# Finding the strain along [0001] under uniaxial stress at which AlH3 (R-3c) has the desired minimum direct gap

For AlH3 (R-3c), the strain along [0001] under uniaxial stress is sought at which the minimum direct gap equals 2.168 eV to within 0.020 eV. The calculations use PBEsol in FLEUR. The structures used were those relaxed previously with PBE, a separate method. Runs can be carried out at the following settings only: -2, -1, 0, +1 and +2 %.

The first run, at -2 %, gives 2.278 eV. The first value, obtained at the extreme setting, exceeds the target. Only one side is left open, and the next run, with -1 %, gives 2.201 eV. Moving in the same direction, the next run is made at 0 %, since the last step fell short. The result is 2.113 eV. The settings -1 % and 0 % are adjacent, and the target, 2.168 eV, falls between their results. Neither lies within the tolerance, so the search ends without a match. The nearest result is that of -1 %, 2.201 eV. Linear interpolation places the target at about -0.6 %.

A summary of the runs, in the sequence in which they were made, is given below.

| strain (%) | minimum direct gap (eV) |
|---|---|
| -2 | 2.278 |
| -1 | 2.201 |
| 0 | 2.113 |